The aim is to establish the biaxial strain in its plane for which the electron affinity of MoTe2 (single layer) lies within 0.02 eV of 3.72 eV. To this end, runs at several settings were made with PBEsol in VASP. Only the settings 0, +1.2, +2.4 and +3.6 % are accessible to calculation.

The search begins at +1.2 %, where the value obtained is 3.88 eV. The value exceeds the target. One run alone does not indicate the direction of change, so a further run follows at 0 %, giving 3.73 eV. It agrees with the target of 3.72 eV within the tolerance, which concludes the search.